# Search among crystals that contain tantalum for a target density of states near the Fermi level

The search covers 12 crystals that contain tantalum, with a target density of states near the Fermi level of 0.32 states/eV per atom and a tolerance of 0.02 states/eV per atom. Calculations are made with r2SCAN+SOC in the unnamed plane-wave code, one candidate at a time. All structures had been relaxed with r2SCAN before the values were calculated. The following table gives the mean atomic mass of each candidate, known in advance.

```
candidate  structure  mean atomic mass (u)
Ta8Pt         I4/mmm                   183
TaWMoC2          R3m                    97
TiTaC            R3m                    80
TiTa2NbC4      I-4m2                    69
TaVSi2As2       P4mm                    73
TiTaCu2        P-6m2                    89
HfTaNbC3        Imm2                    81
Ta2Nb3N5        C2/m                    71
HfTaNb2N4       P4mm                    75
TiTa2NbN4        R3m                    70
TaMoN2         P-6m2                    76
Ta8Au         I4/mmm                   183
```

In choosing among the candidates, use is made of the observation that, for crystals that contain tantalum, a higher mean atomic mass mostly goes with a higher density of states near the Fermi level. First, TiTaCu2 is calculated. Its density of states near the Fermi level is 0.97 states/eV per atom. This is too high, so a crystal with a lower mean atomic mass is taken next: TiTa2NbC4, with 69 u. It gives 0.31 states/eV per atom. The search among the crystals ends here, since this one fulfils the condition.